The search is among 10 crystals that contain sulfur. The target is a density of states near the Fermi level of 0.600 states/eV per atom, within 0.010 states/eV per atom. Calculations are made singly, with PW91 in GPAW 26.7.0. Relaxation of the structures was done beforehand, with PBE.

The mean atomic mass of each candidate is available beforehand. It is shown here.

| candidate | mean atomic mass (u) |
|---|---|
| TiMoCS (P-6m2) | 47 |
| CdCuS2 (R3m) | 60 |
| Mn2TeS (R3m) | 67 |
| Pt2Te2SeS (Pm) | 126 |
| TiAu4S4 (I-42m) | 107 |
| In2SnTe2S2 (I-4m2) | 95 |
| FeS (zinc blende) | 44 |
| In4Se2SI (Cm) | 97 |
| ZrMoCS (P-6m2) | 58 |
| HgSnTeS (R3m) | 120 |

It has been found for crystals that contain sulfur that, where the mean atomic mass is higher, the density of states near the Fermi level is mostly lower. This guides the search.

1. The search begins with HgSnTeS. It gives 0.393 states/eV per atom.
2. Too low a value is found. Next comes In2SnTe2S2, whose mean atomic mass is lower, at 95 u. The result is 0.264 states/eV per atom.
3. Against the rule of thumb, In2SnTe2S2 led away from the target. Clearly, the mean atomic mass does not decide everything. Further candidates are tried. As the result is too low, a candidate with a lower mean atomic mass is taken next. For FeS (44 u), the calculation gives 0.779 states/eV per atom.
4. A straight line through the last two results puts the target at a mean atomic mass of about 62 u. Of the crystals left, CdCuS2 comes nearest, with 60 u. It gives 0.597 states/eV per atom.

This crystal meets the requirement. The search is finished after four runs.